## Target volume per atom of La2WS6 (R-3) and the corresponding pressure

The question is at which pressure the volume per atom of La2WS6 (R-3) comes to 21.8 Å³, within 0.1 Å³. It was answered by calculations with PBE using VASP 6.6.1. Runs are restricted to the settings 0, 1.5, 3 and 4.5 GPa.

The first run, at 0 GPa, gave 22.4 Å³.

The result up to this point was too high. This, together with the fact that pressure lowers the volume per atom, led to 3 GPa being calculated next, and 21.3 Å³ was obtained.

By a linear estimate, the target is reached at about 1.6 GPa. The run at the nearest setting, 1.5 GPa, yielded 21.8 Å³.

This lies within the tolerance, and the search was ended after three runs.